Which of 11 point defects in crystals that contain oxygen has a change in volume per atom of 4.009 %, within 0.200 %, was determined by calculating the change in volume per atom of the candidates one by one with r2SCAN+rVV10 in the unnamed plane-wave code. Below, the distance to the site's neighbours known from earlier calculations is tabulated for each of the candidates.

| candidate | crystal structure | defect | mean distance to neighbours (Å) |
|---|---|---|---|
| Ba2ZrO4 | I4/mmm | S-doped, cell of 35 atoms | 2.460 |
| IrO2 | P4_2/mnm | V-doped, cell of 24 atoms | 1.936 |
| Si2N2O | Cmc2_1 | Mn-doped, cell of 40 atoms | 1.822 |
| RuO2 | P4_2/mnm | Mo-doped, cell of 24 atoms | 1.934 |
| Al4CO4 | Cmc2_1 | 3.12% Pb | 2.254 |
| ZnSnO3 | R-3 | Ta-doped, cell of 40 atoms | 2.007 |
| YGaO3 | P6_3cm | Pb-doped, cell of 30 atoms | 2.260 |
| BaSrTi2O6 | R3m | Fe-doped, cell of 40 atoms | 1.960 |
| Re3WO12 | Pmm2 | 8.33% N | 1.692 |
| K2Al2Sb2O7 | P-3m1 | Si-doped, cell of 26 atoms | 1.649 |
| ZrSiO4 | I4_1/amd | W-doped, cell of 48 atoms | 2.175 |

Earlier results for point defects in crystals that contain oxygen show that those with a larger distance to the site's neighbours mostly have a larger change in volume per atom. This trend was used to guide the choice of candidates.

The calculation for Si-doped K2Al2Sb2O7, chosen as the first candidate, yielded −1.343 %.

A crystal with a larger distance to the site's neighbours was required, since the result was too low. For Al4CO4 with 3.12% Pb, with 2.254 Å, the calculation yielded 1.271 %.

The result lay below the target. Accordingly, a candidate with a larger distance to the site's neighbours was selected, namely S-doped Ba2ZrO4 (2.460 Å), which gave 4.067 %.

This crystal matches the target of 4.009 % within the tolerance and was accordingly taken as the result of the search.